Share of S replaced by Te as a route to a target Debye temperature in Li3NbS4 (P-43m)

The question here is the share of S replaced by Te at which Li3NbS4 (P-43m) attains a Debye temperature of 120.10 K, within 4.00 K, and it is answered by calculations with PBEsol in VASP 6.6.1. Runs could be performed at 0, 25, 50 and 75 % and at no other settings.

Starting at 50 %, the value obtained is 142.17 K. This is too high, and one run does not show which way to go, so a second run is made at 25 %. It gives 166.41 K. Drawing a straight line through the last two results puts the target near 73 %, so the next run is at 75 %, the closest setting available. It gives 120.81 K. The result falls within the tolerance, which concluded the search.